### Finding the strain along [001] under uniaxial stress that gives BaSrZr2O6 (Imm2) a chosen mean nearest-neighbour distance

For BaSrZr2O6 (Imm2), what strain along [001] under uniaxial stress gives a mean nearest-neighbour distance of 2.2201 Å within 0.0009 Å? Calculations with SevenNet-l3i5, done in SevenNet, will tell us. Runs were not possible at arbitrary settings. We could use -1.2, 0, +1.2 and +2.4 % and no others.

At 0 %, the starting point, the calculation yields 2.2266 Å. The result so far is too high. Since stretching a crystal usually moves its atoms apart, the next setting should lie on the side that corrects this, so we ran -1.2 %, which gave 2.2198 Å. That is close enough to the target of 2.2201 Å, and no further runs were needed. In total the search took two runs. For exactly 2.2201 Å, interpolation between the runs points to roughly -1.15 %.